## Finding the pressure at which SrCaHf2O6 (P4/mmm) reaches the wanted lattice parameter c

Goal: the pressure at which the lattice parameter c of SrCaHf2O6 (P4/mmm) reaches 8.11 Å, within 0.01 Å. Calculations with PBEsol in ABINIT answer this. The available settings are limited to 0, 2.5, 5 and 10 GPa.

The first run, at 0 GPa, gives 8.15 Å. So far the result is too high, and pressure usually shortens the lattice parameters. The search therefore moves to 5 GPa, giving 8.08 Å. The last two runs, joined by a straight line, point to about 2.9 GPa. The nearest setting available is 2.5 GPa, which gives 8.11 Å. This meets the target: 2.5 GPa, with 8.11 Å, after three runs.